Search over shear strain between [11-20] and [1-100] for Zr3W2Si3 (P6_3/mcm). Target mean nearest-neighbour distance: 2.682 Å within 0.001 Å. Each run is a PET-OMat-S calculation in UPET 0.3.1. Calculations can be done for 0, +1.8, +3.6 and +5.4 % and for no other settings.

The first run is at +1.8 %. It gives 2.676 Å. The value lies below the target. A second run at +5.4 % should show the direction. It gives 2.661 Å.

The last two points on a straight line give about +0.4 % for the target. The run goes to 0 %, the nearest option, and gives 2.682 Å. This lies within the tolerance. The search ends.